Which of the 15 crystals that contain zirconium reaches a density of 8.14 g/cm³, within 0.30 g/cm³? The candidates are calculated in turn with r2SCAN, using the unnamed code. Each candidate's mean atomic mass is available beforehand and is shown in the table.

| candidate | mean atomic mass (u) |
|---|---|
| ScZrAg6 (P-6m2) | 97.93 |
| ZrTa (CsCl type) | 136.09 |
| Zr2HfSe6 (P-3m1) | 92.75 |
| ZrNb3N4 (P-6m2) | 53.25 |
| ZrAl2PbO6 (R32) | 44.84 |
| ZrHf2C2N (Imm2) | 81.04 |
| ZrTi2NbN4 (P4/mmm) | 41.99 |
| ZrAl3 (Cu3Au type) | 43.04 |
| ZrNi2Si2 (I4/mmm) | 52.96 |
| ZrTiCo2Bi2 (P-4m2) | 112.49 |
| ZrNb2VN4 (P3m1) | 48.00 |
| ZrMnF6 (Fm-3m) | 32.52 |
| ZrSi2 (Cmcm) | 49.13 |
| ZrWC (P3m1) | 95.69 |
| ZrAsPS6 (Pm) | 43.28 |

For crystals that contain zirconium, earlier results indicate that a higher mean atomic mass mostly goes with a higher density, and the choice of candidates is guided by this. The search opens with ZrHf2C2N. Its density is 10.87 g/cm³. Since the value lies above the target, ZrSi2 follows, with its lower mean atomic mass of 49.13 u. It yields 4.87 g/cm³. This is too low, so a crystal with a higher mean atomic mass is chosen next: ZrNb3N4, with a mean atomic mass of 53.25 u. It gives 8.07 g/cm³. Since this is within the tolerance, this crystal is the one that was looked for.